The target here is a density of 5.45 g/cm³ for GaInSbAs (Pm), accepted within 0.02 g/cm³. Runs at different values of the share of As replaced by P are calculated with PBEsol in VASP until one meets it. Calculations are possible at 0, 33.3, 66.7 and 100 %. Settings in between these values are not covered.

Starting at 0 %, the calculation returns 5.57 g/cm³. Because the first run was made at an extreme setting and came out too high, every remaining choice lies on one side of it. The workflow therefore moves to 33.3 %, and this run returns 5.45 g/cm³. That is close enough to the target of 5.45 g/cm³, and the search stops after two runs.